**A search over the share of Sn replaced by Ga for the density of BaSn5 (P6/mmm)**

The aim of this search is to find the share of Sn replaced by Ga at which the density of BaSn5 (P6/mmm) reaches 6.827 g/cm³, within 0.030 g/cm³. The question is answered with PBEsol calculations in SIESTA. It should be kept in mind that the runs are restricted to the settings 0, 20, 60, 80 and 100 %.

As a starting point, a run at 100 % yields 6.137 g/cm³. The search began at one of the two extreme settings, and the value obtained there was too low. This leaves only the settings on a single side as options, and 60 % was run next. It gave 6.428 g/cm³.

A linear estimate from the last two points puts the target at roughly 5 %. The next run is therefore made at 0 %, the nearest available setting, and gives 6.822 g/cm³. The result of 6.822 g/cm³ at 0 % is within the tolerance, and 0 % is taken as the answer. In all, three runs were needed.